Solution: choosing the pressure that gives BeSe (NiAs type) its wanted lattice parameter a

For BeSe (NiAs type), find the pressure at which the lattice parameter a comes to 3.4398 Å within 0.0040 Å. Each run is a calculation with LDA in VASP. At settings other than 0, 2, 4, 6 and 8 GPa, no runs are possible.

Starting at 0 GPa, the result is 3.4619 Å.

So far the result is too high, and pressure usually shortens the lattice parameters. This points to 4 GPa as the next setting. It gives 3.4186 Å.

The straight line through the last two points meets the target near 2.0 GPa. Next, then, is 2 GPa, with 3.4394 Å.

Since this lies within the tolerance of the target value, no further runs are needed.